The question was which of 10 crystals with the Heusler structure that contain tin had an elastic constant C11 of 34.4 GPa, within 7.0 GPa. The elastic constant C11 was calculated for one candidate at a time with SevenNet-0 in SevenNet.

The mean nearest-neighbour distance of each candidate, known from earlier calculations, was as follows.

```
candidate  mean nearest-neighbour distance (Å)
TiCo2Sn                                 2.6370
VNi2Sn                                  2.6167
VFe2Sn                                  2.5894
Co2CuSn                                 2.5749
VMn2Sn                                  2.6114
CuAu2Sn                                 2.8776
MnAu2Sn                                 2.9154
CuAg2Sn                                 2.8571
Li2CdSn                                 2.9212
VCr2Sn                                  2.6361
```

For crystals with the Heusler structure that contain tin, earlier results indicated that the elastic constant C11 was mostly lower where the mean nearest-neighbour distance was larger. This rule guided the search. The search began with VMn2Sn, which gave 242.5 GPa. The value lay above the target, so Li2CdSn, with a larger mean nearest-neighbour distance (2.9212 Å), followed. It gave 29.6 GPa. This crystal matched the target of 34.4 GPa, and the search was ended after two runs.